Biaxial strain in the (010) plane as a means to set the volume per atom of WMo3S8 (Imm2)

The question is at which biaxial strain in the (010) plane the volume per atom of WMo3S8 (Imm2) reaches 17.27 Å³, within 0.03 Å³. Calculations with PET-OMat-S+D3(BJ) in UPET 0.3.1 answer it. The available runs are limited to -1, -0.5, 0, +0.5 and +1 %.

A first run is made at 0 %. The result is 17.53 Å³.

The result so far is too high. Since stretching a crystal usually gives it more volume, the next setting is -1 %. It gives 17.25 Å³.

This is within the tolerance. The search ends here.